For ZnHgSn2O6 (R3), the biaxial strain in the (0001) plane that gives a minimum direct gap of 0.45 eV, within 0.02 eV, is sought with PBEsol calculations in GPAW 26.7.0. Structures were relaxed beforehand with PBE. Runs can be made at -1.2, 0, +1.2 and +2.4 % and at no other settings.

Run one: -1.2 %, with 0.65 eV. The first run used the extreme setting and gave a value that is too high, so only settings on one side remain. The next is +1.2 %, which gives 0.51 eV. On a straight line through the last two points, the target lies at about +2.2 %. A run at the nearest setting, +2.4 %, gives 0.41 eV. The target of 0.45 eV lies between the results for +1.2 % and +2.4 %, the two neighbouring settings, and is matched by neither within tolerance, so no setting is found. +2.4 % is closest, with 0.41 eV. A linear estimate between them gives about +1.9 %.